Calculations with PBEsol in VASP serve to establish the biaxial strain in the (001) plane at which GaFe2P (P2_1) attains a volume per atom of 11.77 Å³, within 0.03 Å³. The available runs are restricted to the settings 0, +1.5, +3 and +4.5 %.

A first calculation at 0 % gives 11.38 Å³. It is known that stretching a crystal usually gives it more volume. With the present value too low, the appropriate next setting is +1.5 %, and it gives 11.57 Å³. A linear estimate from the last two runs places the target near +3.1 %. The closest setting available, +3 %, yields 11.77 Å³. The value is within the tolerance of the target, so the search stops here, after three runs in total.